Here the question is at which strain along [11-20] under uniaxial stress the band gap of Se (P3_121) comes to 1.130 eV (within 0.004 eV). Calculations with r2SCAN+D3(BJ) in VASP provide the answer. Runs are available at 0, +1.5, +3 and +4.5 % and at no other settings.

A first run at 0 % returns 1.109 eV. Because the first run was already at a limit of the range and came out too low, the remaining choices all fall on one side. +3 % was next in line and produced 1.161 eV. A straight line through the last two runs reaches the target at about +1.2 %. The nearest available setting is +1.5 %, which gives 1.133 eV. This is within the tolerance of the target value, so the search ends here after three runs.